## Finding the share of K replaced by Rb that gives K3Ta3B2O12 (P-62m) a chosen volume per atom

In this part I wanted to find out at which share of K replaced by Rb the volume per atom of K3Ta3B2O12 (P-62m) reaches 13.38 Å³, within 0.01 Å³. To answer this I ran calculations with PBEsol in VASP 6.6.1. Runs were possible only at 0, 33.3, 66.7 and 100 %, so I had to choose from these values.

I began with a run at 66.7 %, which gave 13.30 Å³. The value was below the target, but with only one run I did not know in which direction to change the setting. I therefore tried 33.3 % next and got 13.22 Å³. The change was in the wrong direction, so I switched to 100 % on the opposite side and got 13.38 Å³. The result is within the tolerance, which ended the search after three runs.